## Formation energy of Nb3S2O2 (Pm) as a function of share of Nb replaced by Ta

The search determines the share of Nb replaced by Ta at which the formation energy of Nb3S2O2 (Pm) reaches -1.53 eV/atom to within 0.01 eV/atom, using PBEsol calculations in SIESTA 5.4.2. The runs are restricted to 0, 16.7, 50, 83.3 and 100 %.

Run one, at 16.7 %, gives -1.65 eV/atom. This is too low, and the direction is not yet known, so a second run is made at 0 %, giving -1.67 eV/atom. Reversing direction, the next run at 50 % yields -1.58 eV/atom. By a straight line through the two latest runs, the target lies at about 78 %, so 83.3 % is next, giving -1.53 eV/atom. The result matches the target of -1.53 eV/atom within the tolerance, so the search ends after four runs.